Looking for the share of Ta replaced by Hf that gives TaC (rock salt) a mean nearest-neighbour distance of 2.2371 Å (within 0.0040 Å). Using PBEsol in VASP 6.6.1. Settings are limited to 0, 25, 50, 75 and 100 %. Other values cannot be run.

At 50 % the value is 2.2530 Å. Too high. One run does not show which way to go. Second run at 0 %: 2.2222 Å. By a straight line through the last two points, the target lies at about 24 %. The run at 25 %, the closest setting available, gives 2.2384 Å. Close enough to 2.2371 Å. Search done after three runs.